The question is simple to state: what biaxial strain in the (0001) plane gives Al3Ga3As2PN3 (P31m) a volume per atom of 15.3 Å³, to within 0.1 Å³? Calculations with PBEsol in VASP 6.6.1 provide the answer. I can only run the calculation at the following settings: -3.6, -2.4, -1.2 and 0 %.

The first run, at -2.4 %, gives 15.6 Å³. My result is too high at this point. Since stretching a crystal usually gives it more volume, the next setting should be -3.6 %. It gives 15.3 Å³. This is within the tolerance, so the search ends here.